At which pressure does the lattice parameter c of YGaInN3 (C2/m) come to 6.4864 Å, within 0.0070 Å? This is determined below with PBEsol in VASP. The settings considered here are restricted to 0, 3, 6 and 12 GPa.

The first run, at 12 GPa, yields 6.3532 Å. It is known that pressure usually shortens the lattice parameters. With the current value too low, the calculation was therefore repeated at 3 GPa, which yielded 6.4502 Å. A linear estimate from the last two runs places the target near -0.4 GPa. The closest setting available is 0 GPa, and it yields 6.4873 Å. The result is therefore sufficiently close to the target of 6.4864 Å, and no further runs were needed.

The following table gathers every run reported here, in order of execution.

| pressure (GPa) | c (Å) |
|---|---|
| 12 | 6.3532 |
| 3 | 6.4502 |
| 0 | 6.4873 |